From a set of 14 crystals of three elements, a crystal with a Debye temperature of 96.9 K, within 20.0 K, is to be found by successive PBE calculations with VASP 6.6.1.

For each candidate, the volume per atom obtained in earlier calculations is summarised in the table below.

```
candidate         volume per atom (Å³)
HfGeO4 (P2_1/c)                  11.18
La2PN (P4/mmm)                   23.53
LaOF (R-3m)                      16.15
Cs2PbCl6 (Fm-3m)                 35.27
CuAgCl2 (P4/mmm)                 19.77
Si2PbN4 (I-42d)                  12.05
YBiO4 (I4_1/amd)                 15.99
Rb8SeS3 (Pm-3m)                  41.19
AlRu4Ge3 (Im-3m)                 13.79
Al3InP4 (P-43m)                  22.09
Al4BiP3 (Amm2)                   23.45
Sc3HfN4 (Pm-3m)                  11.49
Pb4Te3S (Pm-3m)                  33.47
In4Sb3P (Pmm2)                   33.76
```

Candidates are selected on the basis that, for crystals of three elements, earlier results mostly link a larger volume per atom with a lower Debye temperature.

1. The search begins with LaOF, for which a Debye temperature of 378.6 K is calculated.
2. As the result is too high, Pb4Te3S is calculated next, its volume per atom of 33.47 Å³ being larger. It yields 184.0 K.
3. The result lies above the target, and the next candidate is therefore Cs2PbCl6, whose volume per atom is larger at 35.27 Å³. A value of 107.8 K is obtained.

This crystal is therefore the one sought, and the search was ended after three runs.